Finding the strain along [110] under uniaxial stress that gives BaZrO3 (cubic perovskite) a set volume per atom

Target: a volume per atom of 15.23 Å³ for BaZrO3 (cubic perovskite), within 0.01 Å³. Calculations with SevenNet-0 in SevenNet search over strain along [110] under uniaxial stress. Only the settings -2.4, -1.6, -0.8 and 0 % are available for runs.

Starting at −0.8 % gives 15.35 Å³. So far the result is too high, and stretching a crystal usually gives it more volume. The search therefore moves to −1.6 %: 15.29 Å³. A straight line through the last two runs reaches the target at about −2.40 %. The nearest available setting, −2.4 %, gives 15.24 Å³. That meets the target of 15.23 Å³ within tolerance. The search stops here, after three runs.